The question addressed is which strain along [001] under uniaxial stress brings the density of AgMo5 (P2/m) to 10.07 g/cm³, within 0.01 g/cm³. Answers are obtained from MACE-MPA-0 calculations carried out in MACE. Calculations are available only at the following settings: -2, -1, 0, +1 and +2 %.

Starting at 0 %, one obtains 10.14 g/cm³. The result up to this point is too high. Given that stretching a crystal usually lowers its density, the setting +1 % is examined next. It gives 10.10 g/cm³. Drawing a straight line through the two most recent points, one expects the target at roughly +1.7 %. The run at +2 %, the nearest available setting, gives 10.07 g/cm³. The target of 10.07 g/cm³ is thereby met within the tolerance, and the search stops here.

The table that follows lists each of the runs described above, ordered as they were performed.

| strain (%) | density (g/cm³) |
|---|---|
| 0 | 10.14 |
| 1 | 10.10 |
| 2 | 10.07 |